**Choice of the pressure for a prescribed lattice parameter a of CaSnB2O6 (R-3)**

For CaSnB2O6 (R-3), the pressure required for a lattice parameter a of 4.799 Å within 0.004 Å is located by successive PET-OMAD-S runs in UPET 0.3.1. Calculations are available only at the following settings: 0, 4, 8, 12 and 16 GPa.

At 0 GPa, the initial calculation yields 4.872 Å.

The current value is too high. Since pressure usually shortens the lattice parameters, the next run uses 4 GPa and gives 4.841 Å.

A linear fit to the two most recent results places the target near 9.4 GPa. At 8 GPa, the nearest setting available, the result is 4.819 Å.

A straight line through the last two runs reaches the target at about 11.6 GPa. The nearest available setting, 12 GPa, gives 4.801 Å.

This meets the target of 4.799 Å within tolerance, and the search stops.